The aim is to determine at which biaxial strain in the (0001) plane the volume per atom of CdZnS2 (R3m) reaches 22.06 Å³, within 0.04 Å³. This is addressed with calculations at the PBE level in GPAW. Calculations are available only at -3, -2, -1 and 0 %.

The first run, at 0 %, gives 22.93 Å³. So far the result is too high. It is known that stretching a crystal usually gives it more volume. The search therefore moves to −1 %, and the result there is 22.63 Å³. The last two results, joined by a straight line, point to about −2.9 %. The nearest available setting is used, at −3 %, and gives 22.04 Å³. This is within the tolerance of the target, and the search ends here.